Matching a target electron affinity within films with (100) faces that contain tellurium

Which of 12 films with (100) faces that contain tellurium has an electron affinity of 3.954 eV, within 0.060 eV? The electron affinity is calculated for one candidate at a time with PBEsol in VASP. The candidates and their band gap, as found in earlier calculations, are as follows.

| candidate | crystal structure | film | band gap (eV) |
|---|---|---|---|
| Na2CdSnTe4(100) | I-42m | 12.3 Å | 0.8 |
| Pb5TeSe2S2(100) | I4mm | 8.6 Å | 0.8 |
| BaLiTeF(100) | P4/nmm | 6.7 Å | 1.6 |
| MgZn2Te2Se(100) | Imm2 | 4.3 Å | 2.4 |
| ZnCdHgTe3(100) | Imm2 | 9.0 Å | 1.1 |
| Sc2GeTe4(100) | I-4m2 | 14.6 Å | 0.5 |
| Zn2TeSe(100) | Pmn2_1 | 8.3 Å | 2.1 |
| Cd2Hg3Te4Se(100) | Imm2 | 6.8 Å | 1.0 |
| Cd2Hg3Te3Se2(100) | Imm2 | 9.0 Å | 0.7 |
| Te8Se(100) | C2 | 7.4 Å | 0.8 |
| TeSe5(100) | C2 | 10.5 Å | 0.7 |
| Pb3TeSeS(100) | I4mm | 6.5 Å | 0.4 |

In earlier results for films with (100) faces that contain tellurium, band gap and electron affinity have mostly moved in opposite directions, a larger band gap going with a smaller electron affinity. This helps decide which candidate to try. The first candidate is Te8Se(100), with an electron affinity of 4.088 eV. That is too high, so a crystal with a larger band gap comes next: Cd2Hg3Te4Se(100), whose band gap is 1.0 eV. It gives 4.118 eV. The result for Cd2Hg3Te4Se(100) does not follow the rule of thumb and lies further from the target. Other factors besides the band gap play a part, and the search goes on. Since the value is too high, the search turns to a larger band gap, choosing ZnCdHgTe3(100) (1.1 eV). It gives 3.976 eV. Since the value is within the tolerance, this crystal is the answer, and no further crystals need to be checked.